The mean nearest-neighbour distance of crystals of space group P3m1: looking for a match

Calculations with PET-OMat-S in UPET are used to identify which of 12 crystals of space group P3m1 reaches a mean nearest-neighbour distance of 2.470 Å, within 0.008 Å. The candidates are treated one at a time.

For each candidate, the mean atomic mass is available in advance, as shown here.

| candidate | mean atomic mass (u) |
|---|---|
| AlNi | 43 |
| Cd4SeS3 | 78 |
| Mg4CdS5 | 37 |
| TiSi2C3 | 23 |
| MgCuTe2 | 86 |
| CuAgAu3Sn3 | 140 |
| TiNbAl2Co8 | 56 |
| Hg6TeS5 | 124 |
| Pd2Ir2SiGe | 116 |
| MnHgSeS | 92 |
| AlCoNi | 48 |
| CoPt2Mo3Si3 | 91 |

For crystals of space group P3m1, earlier work suggests a general tendency: where the mean atomic mass is higher, the mean nearest-neighbour distance is mostly larger as well. The search makes use of this.

Calculated first, CuAgAu3Sn3 has a mean nearest-neighbour distance of 2.730 Å. The result exceeds the target, and the search turns to a lower mean atomic mass. The choice is CoPt2Mo3Si3, at 91 u, which yields 2.464 Å. The result identifies this crystal as the one sought, which concludes the search.